**Tuning the density of NiIrGe2 (Pmn2_1) through the biaxial strain in the (001) plane**

At which biaxial strain in the (001) plane does the density of NiIrGe2 (Pmn2_1) come to 10.812 g/cm³, within 0.007 g/cm³? Calculations with PBE in CP2K answer this. No values are stored for settings other than -0.5, 0, +0.5 and +1 %.

First, at 0 %: 10.862 g/cm³.

The value so far is too high. Since stretching a crystal usually lowers its density, the next run uses +0.5 %, which gives 10.815 g/cm³.

With the target of 10.812 g/cm³ met within the tolerance, the search ends.